### Target longitudinal speed of sound among crystals that contain manganese

The question here is which of the 10 crystals that contain manganese comes to a longitudinal speed of sound of 4.93 km/s, to within 0.07 km/s. Calculations are done one candidate at a time, with SevenNet-l3i5 in SevenNet 0.13.0.

For reference, the mean atomic mass of every candidate is given below.

| candidate | mean atomic mass (u) |
|---|---|
| MnCoNi2B4 (Pm) | 34.3 |
| MnCoNiPt (Pmm2) | 91.9 |
| MnFePd6 (Fm-3m) | 93.7 |
| Mn8Ru4SiGe3 (P-43m) | 68.1 |
| MnGa2O4 (spinel) | 36.9 |
| VMn (CsCl type) | 52.9 |
| MnFe2Co5Pt4 (Pmmm) | 103.5 |
| MnCo4Ni3 (P-4m2) | 58.3 |
| La2Mn2O7 (Fd-3m) | 45.4 |
| Mg2MnZnO4 (P4mm) | 29.1 |

Earlier results for crystals that contain manganese show that those with a higher mean atomic mass mostly have a lower longitudinal speed of sound, and this guided the choice of candidates. The search begins with MnCo4Ni3, whose longitudinal speed of sound comes out at 5.68 km/s. The value is above the target, so MnCoNiPt is chosen for its higher mean atomic mass of 91.9 u. Its result is 5.04 km/s. Taking the last two results as points on a straight line places the target at a mean atomic mass near 97.7 u. With 93.7 u, MnFePd6 is the nearest remaining candidate. It gives 4.98 km/s. This crystal meets the target within the tolerance, and the search finished after three runs.